**Finding a wanted substitution energy within antimony-doped crystals**

Which of 12 antimony-doped crystals has a substitution energy of 0.95 eV, within 0.20 eV? To answer this, PBE+D3(BJ) calculations in VASP were run for one candidate at a time.

Values of change in volume per atom for all candidates were available from earlier calculations and are tabulated below.

```
candidate	crystal structure	defect	change in volume (%)
WMo3Se4S4	R3m	Sb-doped, cell of 24 atoms	-0.09
PtSnSe3S	P3m1	Sb-doped, cell of 24 atoms	0.50
TaNbSe2S2	P-6m2	Sb-doped, cell of 24 atoms	3.33
WMoSe2S2	Pm	Sb-doped, cell of 24 atoms	0.67
TiSn3Se8	P-3m1	Sb-doped, cell of 36 atoms	0.42
MgCdCl4	C2/m	Sb-doped, cell of 36 atoms	1.83
Nb2W2Te3Se5	P3m1	Sb-doped, cell of 36 atoms	-0.52
WMo3S8	Imm2	Sb-doped, cell of 24 atoms	3.64
NbWMo2S8	P3m1	Sb-doped, cell of 36 atoms	2.55
ZrHfTe3Se	P3m1	Sb-doped, cell of 36 atoms	-0.57
NbWSeS3	P3m1	Sb-doped, cell of 24 atoms	3.90
SnS2	CdI2 type	Sb-doped, −1.2% biaxial strain in the (0001) plane, cell of 27 atoms	-0.07
```

The search drew on earlier results for antimony-doped crystals, in which a larger change in volume per atom mostly coincided with a higher substitution energy. Candidate 1, Sb-doped NbWSeS3, gave a substitution energy of 4.29 eV. Too high. A smaller change in volume per atom was sought, and Sb-doped PtSnSe3S, at 0.50 %, gave 1.25 eV. The last two results, joined by a straight line, pointed to a change in volume per atom of about 0.16 %. Among the remaining crystals, Sb-doped SnS2 was closest at −0.07 %, giving 1.07 eV. This crystal met the target, so the search stopped here.